At what biaxial strain in the (001) plane does the minimum direct gap of Sc3Al3Ga2P8 (Cmm2) equal 0.94 eV to within 0.01 eV? This is determined by TPSS calculations in VASP. The atomic positions and cell shapes come from an earlier relaxation with r2SCAN. Runs can be performed at -1.6, -0.8, 0, +0.8 and +1.6 %, and at no other setting.

A first calculation at 0 % returns 0.97 eV.

This is too high. A single run does not show the direction of change, so a second run is made at -0.8 %, giving 0.92 eV.

The target 0.94 eV is bracketed by the results for the adjacent settings -0.8 % and 0 %, and neither result is within the tolerance. Of the two, -0.8 % comes closer, at 0.92 eV. Interpolating linearly, the target would be reached near -0.48 %.